The question addressed here is which biaxial strain in the (001) plane gives Ba2TiTaO6 (P4/mmm) a mean nearest-neighbour distance of 2.155 Å, with a tolerance of 0.002 Å. The answer is obtained from PBEsol calculations in Quantum ESPRESSO 7.5. The set of admissible settings is restricted to -3, -2, -1 and 0 %.

Starting at 0 %, the value obtained is 2.165 Å. The present value is too high. As stretching a crystal usually moves its atoms apart, the appropriate next setting is -2 %. The calculation at this setting gives 2.144 Å.

From the last two points, a linear estimate puts the target at roughly -1.0 %. Using -1 %, the nearest available setting, the calculation gives 2.155 Å. As this lies within the tolerance, the search terminates here.